Selection among single layers that contain sulfur by minimum direct gap

This section describes a search among 14 single layers that contain sulfur for one whose minimum direct gap equals 0.595 eV, within 0.050 eV. Each candidate is calculated individually with LDA in SIESTA 5.4.2.

The table below lists the previously calculated mean nearest-neighbour distance for each of the candidates.

| candidate | mean nearest-neighbour distance (Å) |
|---|---|
| In2S3 | 2.5644 |
| Bi2S2O | 2.5062 |
| TiSn2S6 | 2.4873 |
| W2TeS3 | 2.4429 |
| Zr3Se5S | 2.6181 |
| W2MoSe3S3 | 2.4317 |
| Sn2SeS3 | 2.5993 |
| Pt2SnSe3S3 | 2.4369 |
| As2S3 | 2.4023 |
| PtSn2S6 | 2.4606 |
| ZrSn2S6 | 2.5562 |
| HfSeS | 2.5552 |
| Ga2SeS | 2.3885 |
| Hf2TiS6 | 2.4506 |

Earlier results for single layers that contain sulfur show that those with a larger mean nearest-neighbour distance mostly have a smaller minimum direct gap. This relation is used to guide the choice of candidates.

The first candidate is As2S3, whose minimum direct gap comes out as 1.078 eV. This is too high, so a crystal with a larger mean nearest-neighbour distance is chosen next: PtSn2S6, with a mean nearest-neighbour distance of 2.4606 Å. It gives 1.798 eV. The outcome for PtSn2S6 runs against the rule of thumb, as it moves away from the target. The mean nearest-neighbour distance is therefore not a complete guide, and further candidates are considered. Being above the target, this result points to a crystal with a larger mean nearest-neighbour distance. Zr3Se5S, whose mean nearest-neighbour distance is 2.6181 Å, gives 0.580 eV. The value agrees with the target of 0.595 eV within the tolerance, so this crystal is the one being looked for.